**Searching crystals that contain tin for a target formation energy**

The aim is a formation energy of 0.0920 eV/atom (within 0.0200 eV/atom) among 12 crystals that contain tin. PET-OMat-S calculations in UPET 0.3.1 treat one candidate at a time. The table below lists the mean nearest-neighbour distance of each candidate, known from earlier calculations.

| candidate | structure | mean nearest-neighbour distance (Å) |
|---|---|---|
| LuCo2GeSn | I4mm | 2.496 |
| SnPb2TeS2 | Immm | 3.002 |
| Si4GeSn7C4 | Cm | 2.242 |
| Ni2Cu3Ag4Sn3 | P3m1 | 2.677 |
| Zn3Sn3As4 | P-42m | 2.699 |
| Cs2Rb2Au7Sn2 | R3m | 2.993 |
| CoCu2Sn | Pmmn | 2.584 |
| Hf5CoSn3 | P6_3/mcm | 2.778 |
| CuPtSn2 | Pnnm | 2.660 |
| TaSi5SnC5 | P3m1 | 1.963 |
| FeNiSn2 | P6/mmm | 2.652 |
| HfSnSe4 | I4_1/a | 2.666 |

The choice of candidates relies on a trend from earlier results for crystals that contain tin: a larger mean nearest-neighbour distance mostly goes with a lower formation energy. The calculation for SnPb2TeS2 comes first and returns -0.4279 eV/atom. Next is CoCu2Sn, whose mean nearest-neighbour distance of 2.584 Å is smaller. Its result is 0.0869 eV/atom. The result matches the target of 0.0920 eV/atom, so this crystal is the one sought.